## A search for a given volume per atom among crystals that contain hydrogen

The goal is a volume per atom of 9.672 Å³, within 0.800 Å³. There are 15 crystals that contain hydrogen to choose from, and each is calculated with PBE in the unnamed plane-wave code only when needed.

Known in advance is the mean atomic mass of each candidate, as listed here:

```
candidate  structure  mean atomic mass (u)
BeH8           F-43m                  1.90
Hf3H           Im-3m                134.12
TiH5          I4/mmm                  8.82
LiH        rock salt                  3.97
CaCuH2        P4/mmm                 26.41
AlH5           P-6m2                  5.34
Hf2H           F-43m                119.33
Sn4H           P-43m                 95.17
TiH2          I4/mmm                 16.63
Ga6H             I-4                 59.91
MoH4          P4/mmm                 20.00
Ti3H2         I4/mmm                 29.12
CsH        rock salt                 66.96
TiH6           Pm-3m                  7.70
OsH2            Cmmm                 64.08
```

Earlier results for crystals that contain hydrogen show that those with a higher mean atomic mass mostly have a larger volume per atom, and this guides the choice.

As a first candidate, Ga6H gives 16.945 Å³.

The result is too high, so the search moves to a lower mean atomic mass. For MoH4, with 20.00 u, the value is 9.232 Å³.

The search among the candidates therefore ends with this crystal, whose result lies within the tolerance.